Using the unnamed code with PBE, a series of runs is made to locate the biaxial strain in the plane normal to [111] at which the volume per atom of Pd (fcc) matches 15.36 Å³ to within 0.03 Å³. It should be borne in mind that the workflow permits runs at -2.5, -0.83, -0.42, 0 and +2.5 % alone.

The first run, at +2.5 %, gives 15.78 Å³. It is known that stretching a crystal usually gives it more volume. With the present value too high, the search therefore moves to 0 %, which returns 15.35 Å³. That lies within tolerance of the target of 15.36 Å³, and the search stops after two runs. If the runs are interpolated, 15.36 Å³ itself would be reached at about +0.058 %.